The target is an estimated Vickers hardness of 5.3 GPa, within 0.2 GPa, among 11 crystals that contain aluminium. The estimated Vickers hardness is obtained for one candidate at a time from PET-MAD-S 1.6 calculations in UPET 0.3.1.

The following table lists the formation energy of the candidates, taken from earlier calculations.

```
candidate       structure  formation energy (eV/atom)
Al4AsP3               R3m                      −0.701
AlGa3Sb2As2          Pmm2                      −0.338
Al2Ga3InP3N3         P31m                      −0.545
Al3AsP2            C222_1                      −0.692
AlGaSbAs               Cm                      −0.354
AlGaPN               Pmm2                      −0.618
Al5InP6              Pmm2                      −0.669
Al5InAs6             Pmm2                      −0.570
Al2GaIn2Sb3As2         Pm                      −0.311
Al2InP3              P3m1                      −0.589
Al2Ga3In3Sb8           Cm                      −0.226
```

In earlier results for crystals that contain aluminium, the formation energy and the estimated Vickers hardness mostly move in opposite directions: a higher formation energy goes with a lower estimated Vickers hardness. This is used to select candidates. A first calculation for Al2InP3 yields 6.0 GPa. As the value exceeds the target, the next candidate is chosen with a higher formation energy. This is Al2Ga3InP3N3 (−0.545 eV/atom), which yields 9.5 GPa. The value obtained for Al2Ga3InP3N3 departs from the target rather than approaching it. This shows that the formation energy is not the only relevant factor, and further candidates are considered. Since the value is too high, a candidate with a higher formation energy follows, namely Al2Ga3In3Sb8 with −0.226 eV/atom. The calculation gives 3.6 GPa. A straight line through the last two results puts the target at a formation energy of about −0.318 eV/atom. Al2GaIn2Sb3As2 comes nearest among those left, at −0.311 eV/atom. It gives 4.1 GPa. The result lies below the target. Moving to a lower formation energy, the next candidate is AlGaSbAs, at −0.354 eV/atom, and it gives 5.2 GPa. This crystal is therefore the one sought, and the search ends.